# Finding the pressure that gives ZrSe2 (CdI2 type) a chosen maximum zone-centre phonon frequency without LO shift

We want to find the pressure at which ZrSe2 (CdI2 type) has a maximum zone-centre phonon frequency without LO shift of 269 cm⁻¹, give or take 1 cm⁻¹. To find it, we run LDA calculations in CP2K. The available settings are limited to 0, 1.5, 3 and 4.5 GPa.

At 0 GPa, the first calculation yields 254 cm⁻¹. The value from the first run, made at one end of the range of settings, is too low. The remaining candidates all lie on one side of it. Taking 3 GPa next, we get 269 cm⁻¹. The result is close enough to the target, so we are done after two runs.